**Screening crystals that contain indium for a target effective hole mass**

Which of 9 crystals that contain indium has an effective hole mass of 0.30 mₑ, within 0.02 mₑ? To find out, the effective hole mass is calculated with HSE06 in the unnamed plane-wave code, one candidate at a time.

Earlier calculations supply one number per candidate, the band gap:

| candidate | structure | band gap (eV) |
|---|---|---|
| ScInS2 | P6_3/mmc | 0.937 |
| Ga5In3Sb8 | I-4m2 | 0.371 |
| Li2GaInS4 | I-4 | 3.690 |
| AlGaIn2S4 | I-42m | 0.474 |
| GaInCdTe4 | I-4 | 1.803 |
| Ga3In2P5 | R3m | 1.635 |
| MgGaInS4 | R3m | 1.749 |
| AlInSe2 | Pmmn | 0.552 |
| Al5InP6 | C222 | 2.300 |

The search is guided by earlier results for crystals that contain indium, in which a larger band gap usually came with a larger effective hole mass. Calculated first, AlInSe2 yields an effective hole mass of 0.21 mₑ. The result is too low. Aiming higher, we pick a candidate with a larger band gap, namely ScInS2 with 0.937 eV, and obtain 0.29 mₑ. This is the crystal the search was looking for, found after two runs.